Among 12 crystals that contain aluminium, is there one whose effective hole mass comes to 0.32 mₑ, within 0.01 mₑ? The effective hole mass of each candidate is worked out in turn, using PBE in VASP 6.6.1. The band gap of every candidate is known from earlier calculations and is listed here.

| candidate | structure | band gap (eV) |
|---|---|---|
| Al2In3As4P | Imm2 | 0.442 |
| Al5Ga4In3As12 | P1 | 0.564 |
| YAlInN3 | Imm2 | 1.199 |
| Al4GaP5 | R3m | 1.566 |
| AlGa2In3N6 | P31m | 0.476 |
| GaAlSb2 | P-4m2 | 0.345 |
| Al5Bi2Sb3 | R3m | 0.334 |
| Al3In4P7 | R3m | 1.189 |
| Al4GaAsP4 | Cm | 1.486 |
| BaTiAl2O6 | Imm2 | 2.083 |
| Al2Ga2P3N | Cm | 1.010 |
| Al5GaSb2As4 | P1 | 0.862 |

Among crystals that contain aluminium, a larger band gap has usually gone hand in hand with a larger effective hole mass. That pattern steers the search.

Beginning with Al5Ga4In3As12, we obtain an effective hole mass of 0.13 mₑ. Since the value is below the target, a crystal with a larger band gap comes next. Al5GaSb2As4, whose band gap is 0.862 eV, yields 0.17 mₑ. A straight line through the last two results puts the target at a band gap of about 1.979 eV. The nearest of the remaining candidates is BaTiAl2O6, at 2.083 eV, and it gives 1.21 mₑ. A linear estimate from the two latest results places the target at about 1.038 eV in band gap. Al2Ga2P3N, at 1.010 eV, is the closest remaining candidate, giving 0.32 mₑ. With 0.32 mₑ, Al2Ga2P3N hits the target of 0.32 mₑ, after four runs in total.